Which of 9 crystals of space group R-3m has a minimum optical phonon frequency of 51.65 cm⁻¹, within 3.00 cm⁻¹? We calculate the minimum optical phonon frequency for one candidate at a time with PBE+D4 in CP2K.

The table gives the known mean atomic mass of each candidate.

| candidate | mean atomic mass (u) |
|---|---|
| KBiO2 | 70.0 |
| As2Te2Se | 96.8 |
| CdCl2 | 61.1 |
| InCuO2 | 52.6 |
| As | 74.9 |
| InAgO2 | 63.7 |
| Sb2TeSe2 | 105.8 |
| KBiS2 | 78.0 |
| Sb2Te2Se | 115.5 |

In crystals of space group R-3m, a higher mean atomic mass tends to come with a lower minimum optical phonon frequency. Earlier results show this, and it steers the next pick.

1. First comes InCuO2, with a result of 120.23 cm⁻¹.
2. The result exceeds the target, so a higher mean atomic mass is needed. As2Te2Se has 96.8 u and gives 58.03 cm⁻¹.
3. A straight line through the last two results puts the target at a mean atomic mass of about 101.3 u. The closest remaining candidate is Sb2TeSe2, at 105.8 u. It gives 60.32 cm⁻¹.
4. The rule of thumb failed for Sb2TeSe2. Its result is further from the target, so mean atomic mass is not the whole story. The search continues. We need to come down, so we choose Sb2Te2Se, whose mean atomic mass is higher, at 115.5 u. This gives 51.40 cm⁻¹.

So this crystal is the one. The search took four runs.